**Tuning the mean nearest-neighbour distance of TlCu2Se2 (I4/mmm) by biaxial strain in the (100) plane**

The task in this entry is to find the biaxial strain in the (100) plane at which the mean nearest-neighbour distance of TlCu2Se2 (I4/mmm) comes to 2.6122 Å, with a tolerance of 0.0020 Å. I use PBEsol in VASP 6.6.1. The available settings are limited to -2.4, -1.2, 0, +1.2 and +2.4 %. No other settings can be run.

The first run, at +1.2 %, gives 2.6221 Å.

With the value too high at this point, I use the fact that stretching a crystal usually moves its atoms apart. Accordingly I run 0 % next, which gives 2.6177 Å.

From the last two runs, a straight line points to about -1.5 %. At -1.2 %, the nearest available setting, the result is 2.6061 Å.

Since the settings -1.2 % and 0 % are adjacent and bracket 2.6122 Å without either coming within the tolerance, no setting satisfies the target. I take 0 %, with 2.6177 Å, as the closest result. Linear interpolation between the two suggests about -0.6 %.